**Y2Sc2AlIn3N8 (P2): adjusting strain along [001] under uniaxial stress to reach a prescribed density**

This search seeks the strain along [001] under uniaxial stress for which Y2Sc2AlIn3N8 (P2) has a density of 6.190 g/cm³, with a tolerance of 0.005 g/cm³. Each run is a PBE calculation performed in the unnamed plane-wave code. Calculations are available only at the following settings: -1.5, -0.75, 0, +0.75 and +1.5 %.

The initial setting is 0 %. This gives 6.166 g/cm³.

The result up to this point is too low. Given that stretching a crystal usually lowers its density, the setting −0.75 % is examined next. It gives 6.191 g/cm³.

This value satisfies the tolerance, and the search therefore ends.

Interpolated between the runs, the setting that gives exactly 6.190 g/cm³ lies near −0.720 %.